We determine the biaxial strain in the (001) plane at which the mean nearest-neighbour distance of Si7Ge (Cm) reaches 2.3769 Å to within 0.0010 Å, using PBEsol calculations performed with GPAW 26.7.0. Runs could be performed exclusively at 0, +1.2, +2.4 and +3.6 %, and no intermediate settings were considered.

At 0 %, the first result is 2.3580 Å. The current value is too low. As stretching a crystal usually moves its atoms apart, the appropriate next setting is +1.2 %, for which the calculation returned 2.3689 Å. The straight line through the preceding two runs meets the target at roughly +2.1 %. At the nearest available setting, +2.4 %, the result is 2.3762 Å. With this result inside the tolerance, the search is complete after three runs in total.